The pressure at which the lattice parameter a of Al7CoCu4 (Cmm2) attains 4.7405 Å, within 0.0090 Å, was located by means of MACE-MPA-0 calculations in MACE. Runs are available at 0, 4, 8 and 16 GPa and at no other settings.

The search started at 0 GPa, where the value obtained was 4.8008 Å. It is known that pressure usually shortens the lattice parameters. With the current value too high, the search moved to 8 GPa, where the result was 4.6902 Å. From a linear estimate through the last two runs, the target should be reached at roughly 4.4 GPa. At 4 GPa, the closest accessible setting, the value was 4.7406 Å. With this value inside the tolerance, the search was concluded.